The question was at which share of Si replaced by In the lattice parameter a of LaSi (Pnma) came to 8.548 Å, within 0.020 Å. This was answered by MACE-MPA-0 calculations in MACE. The runs were limited to 0, 6.25, 12.5 and 25 %. No other settings were possible.

First run at 0 %: 8.417 Å. The result of the first run, made at an end of the range of settings, was too low. That left only the settings on one side. 12.5 % was tried next and gave 8.486 Å. A straight line through the last two runs reached the target at about 23.7 %. The nearest available setting was 25 %, which gave 8.600 Å. The search ended without a match. The target, 8.548 Å, lay between the results for 12.5 % and 25 %, two neighbouring settings, yet both missed it by more than the tolerance. 25 % came closest at 8.600 Å. Linear interpolation put the target at roughly 19.3 %.

Each run described above is listed here in the order it was done.

| share replaced (%) | a (Å) |
|---|---|
| 0 | 8.417 |
| 12.5 | 8.486 |
| 25 | 8.600 |